The task is to find, among 11 films that contain oxygen, one whose electron affinity is 5.3 eV to within 0.1 eV. Each candidate is calculated in turn with LAK in VASP. These calculations start from structures that had already been relaxed with PBEsol.

For each candidate, the band gap is available from earlier calculations, as listed here.

```json
[
  {"candidate": "Rb3Sr3C3S2O7F3(11-20)", "crystal structure": "–", "film": "8 Å, S at the surface", "band gap (eV)": 3.5},
  {"candidate": "TiSiO4(110)", "crystal structure": "Imm2", "film": "4.9 Å", "band gap (eV)": 0.7},
  {"candidate": "Mg2SnO4(010)", "crystal structure": "Pbam", "film": "14.7 Å", "band gap (eV)": 3.9},
  {"candidate": "ZrSiO4(110)", "crystal structure": "I4_1/amd", "film": "9.4 Å", "band gap (eV)": 4.8},
  {"candidate": "Cd2As2O7(110)", "crystal structure": "C2/m", "film": "16.4 Å", "band gap (eV)": 2.5},
  {"candidate": "KSbO2(001)", "crystal structure": "C2/c", "film": "11.5 Å", "band gap (eV)": 2.3},
  {"candidate": "SrCO3(001)", "crystal structure": "Pnma", "film": "12.6 Å", "band gap (eV)": 4.4},
  {"candidate": "ZrHfO4(010)", "crystal structure": "Pmmn", "film": "7.1 Å", "band gap (eV)": 4.1},
  {"candidate": "Mg2Ge3O8(100)", "crystal structure": "–", "film": "10 Å, Mg at the surface", "band gap (eV)": 4.0},
  {"candidate": "Gd2SeO2(0001)", "crystal structure": "–", "film": "12 Å, Se at the surface", "band gap (eV)": 1.4},
  {"candidate": "Ge3Sn3S4O8(001)", "crystal structure": "–", "film": "8 Å, S at the surface", "band gap (eV)": 1.0}
]
```

We can be guided by a trend seen before in films that contain oxygen: those with a larger band gap mostly have a smaller electron affinity.

The first candidate is KSbO2(001), and its electron affinity comes out as 2.3 eV. Since the value is too low, we look for a smaller band gap. TiSiO4(110), at 0.7 eV, gives 5.6 eV. A straight line through the last two results puts the target at a band gap of about 0.8 eV. Of the remaining crystals, Ge3Sn3S4O8(001) comes nearest (1.0 eV), and it gives 5.6 eV. We are above the target, so we move to Gd2SeO2(0001), with a larger band gap of 1.4 eV. Its result is 5.3 eV. We have found the crystal we were looking for, which ends the search.